PBE calculations in VASP, done one candidate at a time, are used to find which of 12 crystals that contain silicon has a density within 0.2 g/cm³ of 9.6 g/cm³. The following table lists the candidates together with their known mean atomic mass.

| candidate | structure | mean atomic mass (u) |
|---|---|---|
| MgSiO3 | Ibam | 20.08 |
| Pd3Ru3Si2Ge | P-6 | 83.47 |
| Zr2HfSiO8 | I-4m2 | 43.08 |
| TaVSi2 | Cmmm | 72.02 |
| ZrTiSi2 | Cmmm | 48.82 |
| LaNdAl2Si2 | Imm2 | 65.55 |
| VNiPt2Si2 | Pmc2_1 | 92.66 |
| Pd4Ir2SiGe2 | Pm | 109.27 |
| Co2Ni3Si10 | Immm | 38.32 |
| Co2RuMo3Si3 | P3m1 | 65.67 |
| HfSi2PbO8 | I-4m2 | 47.49 |
| Hf2NbSiO8 | Cmm2 | 50.50 |

The choice is guided by earlier results for crystals that contain silicon, in which a higher mean atomic mass mostly goes with a higher density.

Pd4Ir2SiGe2 is the first candidate. Its result is 11.8 g/cm³.

The result is too high. Going to a lower mean atomic mass leads us to VNiPt2Si2 (mean atomic mass 92.66 u), with a result of 10.9 g/cm³.

From a straight line through the two most recent results, the target corresponds to a mean atomic mass of about 68.67 u. The closest remaining crystal is Co2RuMo3Si3 (65.67 u), with a result of 7.2 g/cm³.

We next take Pd3Ru3Si2Ge, whose mean atomic mass of 83.47 u is closest to the linear estimate of 83.18 u from the last two results. It gives 9.5 g/cm³.

The result is within the tolerance, so this is the crystal we were looking for.